Here we search among 12 crystals that contain aluminium for a minimum direct gap of 3.949 eV. A result within 0.100 eV counts as a match. We calculate the candidates one after another with PBE+D3(BJ) in SIESTA. Before we begin, it helps to look at the volume per atom of each candidate. The values come from earlier calculations and are shown below.

\begin{tabular}{lr}
\hline
candidate & volume per atom (Å³) \\
\hline
AlAgS2 (I-42d) & 21.12 \\
AlCuF4 (Cmmm) & 12.05 \\
AlGaO3 (R-3c) & 9.36 \\
Al4BiSbP2 (Pmm2) & 25.21 \\
AlGaIn2S6 (P-6m2) & 21.11 \\
GaAlAs2 (P3m1) & 23.17 \\
Al2Ga2Sb3As (Fmm2) & 27.62 \\
GaAlP2 (P3m1) & 20.52 \\
Li3AlH6 (R-3) & 8.27 \\
AlGa2As3 (R3) & 23.25 \\
AlAgO2 (P6\_3/mmc) & 11.20 \\
AlGa2P2N (Imm2) & 16.91 \\
\hline
\end{tabular}

Earlier calculations on crystals that contain aluminium show a trend that guides our choice: crystals of this kind with a larger volume per atom mostly have a smaller minimum direct gap.

First we take Al2Ga2Sb3As, for which the minimum direct gap is 0.579 eV. Too low. So the next pick has a smaller volume per atom. AlGaO3, with 9.36 Å³, gives 2.817 eV. Too low, so next comes Li3AlH6 with a smaller volume per atom of 8.27 Å³, giving 3.960 eV. We can stop here: this crystal meets the target of 3.949 eV.